We are looking for a crystal with an effective hole mass of 0.77 mₑ, within 0.02 mₑ, among 16 crystals of space group R-3m that contain nitrogen. The effective hole mass of each candidate is calculated with LDA in CP2K, one by one.

Previous calculations provide a starting point: the band gap of each candidate, shown here.

| candidate | band gap (eV) |
|---|---|
| Si3Ge3N8 | 1.8 |
| Ca3MgC4N8 | 3.4 |
| Y2ScGaN4 | 0.5 |
| YSc2InN4 | 0.6 |
| Y2Al5N7 | 0.3 |
| MgSn3C4N8 | 0.6 |
| ZnSiN2 | 2.3 |
| ZnSnN2 | 0.6 |
| Sc2Al2GaN5 | 0.5 |
| Sc2Al2InN5 | 0.8 |
| ScAlN2 | 0.6 |
| SiGe5N8 | 2.2 |
| MgCN2 | 3.7 |
| CaCN2 | 3.3 |
| ScInN2 | 1.8 |
| Sc4InN5 | 0.3 |

The choice is guided by a pattern seen earlier in crystals of space group R-3m that contain nitrogen. Those whose band gap is larger mostly have a larger effective hole mass. First up is ScAlN2, and its effective hole mass is 0.49 mₑ. That falls short of the target, which points to a larger band gap. The choice is SiGe5N8, with a band gap of 2.2 eV, and it comes out at 0.77 mₑ. With this result, the search is over: this is the crystal we wanted, found after two runs.